# Searching crystals of three elements for a wanted Young's modulus

Let's search 9 crystals of three elements for one whose Young's modulus comes to 201.71 GPa, within 9.00 GPa, calculating one candidate at a time with MACE-MPA-0 in MACE 0.3.16.

Here is the volume per atom for every candidate, taken from earlier calculations:

| candidate | volume per atom (Å³) |
|---|---|
| MgCdO2 (P4/mmm) | 11.99 |
| ZnAlPt6 (P4/mmm) | 15.12 |
| Sc2AlN3 (I4/mmm) | 10.70 |
| Al3SbAs2 (Imm2) | 25.20 |
| Ni2CuRu (R3m) | 12.09 |
| TaNbCo6 (P4/mmm) | 12.18 |
| MgZn4O5 (Imm2) | 12.37 |
| InAgSb2 (P-6m2) | 27.24 |
| Nb3AlC2 (P6_3/mmc) | 13.66 |

Here is what guides the choice: among crystals of three elements, a larger volume per atom mostly goes with a lower Young's modulus, going by earlier results.

The search opens with Nb3AlC2, with a Young's modulus of 297.50 GPa. The result exceeds the target, and the search turns to a larger volume per atom. The choice is ZnAlPt6, at 15.12 Å³, which yields 197.89 GPa. So the search is over, since this crystal is the one being looked for.